At which strain along [001] under uniaxial stress does the density of YScAlN3 (Imm2) come to 4.95 g/cm³, within 0.01 g/cm³? Calculations with LDA in VASP answer this. Only the settings 0, +1.2, +2.4 and +3.6 % can be run.

At 0 %, the first result is 5.01 g/cm³.

Status: too high. Because stretching a crystal usually lowers its density, the search moves to +2.4 %, which yields 4.95 g/cm³. The result meets the target of 4.95 g/cm³ within tolerance. The search ends after two runs.